# Which share of P replaced by As gives the wanted volume per atom for ZrP2S6 (P4_2/m)

At which share of P replaced by As does the volume per atom of ZrP2S6 (P4_2/m) equal 29.1 Å³, within 0.2 Å³? Calculations with PBE in the unnamed code settle it. Settings are fixed in advance. They are 0, 25, 50, 75 and 100 %, and runs are possible at these only.

The first run is at 0 %. It gives 25.3 Å³. The first run used the setting at one end of the range. Its value was too low. Only settings on one side remain. The next run uses 25 %. It gives 26.2 Å³. The last step closed part of the gap. Going further, to 50 %, gives 27.2 Å³. The last two runs define a straight line. It meets the target near 98 %. The run is made at 100 %, the nearest setting, and gives 29.2 Å³. The result meets the target of 29.1 Å³ within the tolerance. The search stops after four runs.